**K2Zn6O7 (P4_2/mnm): adjusting biaxial strain in the (100) plane to reach a set in-plane stress**

Runs with SevenNet-l3i5 in SevenNet search for the biaxial strain in the (100) plane that brings the in-plane stress of K2Zn6O7 (P4_2/mnm) to 0.7 GPa, within 0.2 GPa. At -1.5, -0.75, +0.75 and +1.5 % a run is possible, and at no other setting.

At +1.5 %, the first result is 1.6 GPa.

Because more stretching needs more tensile stress, a value that is too high calls for a move toward +0.75 %. There the result is 0.7 GPa. Close enough to 0.7 GPa. The search stops after two runs.